This entry tracks a search over biaxial strain in the (0001) plane for TiO (P-62m). The target is an in-plane stress of -2.7 GPa within 0.6 GPa, and each run uses GFN1-xTB in tblite. Only -1.5, -0.75, +0.75 and +1.5 % are available as settings for the runs.

A first run is made at +0.75 % and gives 2.7 GPa. With the value too high and the fact that more stretching needs more tensile stress, -0.75 % is the next setting to run. It yields -3.0 GPa. Close enough to -2.7 GPa. Done after two runs.